In this search, the setting that changes is the pressure, and the goal is a mean nearest-neighbour distance of 2.809 Å for Ta (bcc), within 0.002 Å. All runs use PBEsol in VASP 6.6.1. The calculations can only be carried out at a fixed set of settings, namely 0, 2, 4, 6 and 8 GPa.

The first run, at 0 GPa, gives 2.843 Å. With the current result too high, physics offers a clear hint: pressure usually brings the atoms closer together. Following that hint, the search moves to 2 GPa, which gives 2.834 Å. A linear estimate from the last two runs puts the target near 7.6 GPa. The nearest setting we can use is 8 GPa, and it yields 2.809 Å. This is close enough to the target of 2.809 Å, so the search stops after three runs.

The following table gathers the runs from the account above, from first to last.

```
pressure (GPa),mean nearest-neighbour distance (Å)
0,2.843
2,2.834
8,2.809
```